Target formation energy −0.2873 eV/atom, tolerance 0.0200 eV/atom, among 11 crystals of space group Cm that contain phosphorus. Calculations one candidate at a time, LDA in CP2K 2026.2. Known in advance for all candidates: the mean atomic mass.

```
candidate    mean atomic mass (u)
Al5InAs2P4                     44
Al2B3PN4                       17
Ti2As3P2Cl3                    49
Al6As5P                        47
AlIn4AsP4                      69
Ga4SbAsP2                      67
Al5GaP4N2                      30
Al2Ga4As3P3                    54
Al3B3PN5                       18
Al2GaIn2P5                     51
Ga2In4As3P3                    76
```

Among crystals of space group Cm that contain phosphorus, those with a higher mean atomic mass have mostly had a higher formation energy in earlier results. The choice follows this trend.

For Al6As5P, calculated first, the result is −0.5211 eV/atom. A higher mean atomic mass should raise the result. Candidate Ga4SbAsP2 (67 u) gives −0.2962 eV/atom. The target was −0.2873 eV/atom, and this crystal meets it. Search stopped after two runs.